At which thickness of a film with (100) faces does TiAg (P4/nmm) attain a density of states near the Fermi level of 1.392 states/eV per atom, within 0.030 states/eV per atom? The question was addressed by a series of PBEsol calculations in VASP 6.6.1. The runs are restricted to the settings 4.3, 5.7, 7.2 and 8.6 Å.

The search was started at 7.2 Å, where a value of 0.925 states/eV per atom was obtained. As the result lies below the target and the trend is not yet known, a second point was calculated at 4.3 Å, with the result 1.394 states/eV per atom. This is within the tolerance of the target, and the search was ended after two runs.